Calculations with G0W0@LDA in ABINIT were used to determine the biaxial strain in the (0001) plane for which WMoS4 (P-6m2) reaches a band gap of 1.24 eV, within 0.01 eV. All structures were relaxed with PBE+D3(BJ) before these calculations. Calculations are available only at 0, +0.5, +1 and +1.5 %, so the answer is limited to these settings.

We started at 0 %, which gives 1.28 eV. With the first run at an extreme setting giving too high a value, there was only one way to go, and +0.5 % was run next, giving 1.27 eV. The change was in the right direction but too small, and the next run, at +1 %, goes further. It gives 1.24 eV. With this the target of 1.24 eV is met within the tolerance, and the search is complete.